**Finding a wanted effective electron mass among crystals that contain bismuth**

Which of 12 crystals that contain bismuth has an effective electron mass of 0.36 mₑ, within 0.02 mₑ? To answer this, the effective electron mass is computed with r2SCAN+rVV10, using VASP, for one candidate at a time. All structures had first been relaxed using PBE+D3(BJ), and these calculations start from the relaxed geometries. For each candidate, the band gap has already been calculated. These values are given in the table that follows.

```
candidate       structure  band gap (eV)
BiSbS2I2           Pmn2_1            1.8
BiSCl                Pnma            2.1
Bi2I3Br3               Cm            2.6
Bi3Sb4AsTe6Se6         Pm            0.3
CuBiI2Br2            P2/m            0.5
InBi2SbSe6            R3m            0.5
BiSb3S6               R3m            0.4
LaBiO3               Pmm2            1.4
Bi2Sb2Te2Se3S         R3m            0.7
Sc2Bi2Te3S3            Cm            0.9
Y2Bi2Te3Se3            Cm            1.1
Bi2Sb2Te2Se3S          Cm            0.7
```

Earlier results for crystals that contain bismuth show that those with a larger band gap mostly have a larger effective electron mass. This guides the choice of candidates.

1. For the first candidate, InBi2SbSe6, the calculated effective electron mass is 0.17 mₑ.
2. Since the result is below the target, a crystal with a larger band gap is chosen next. This is LaBiO3, whose band gap is 1.4 eV, and its result is 0.38 mₑ.

Since this result is within the tolerance of the target value, the search among the candidates is complete.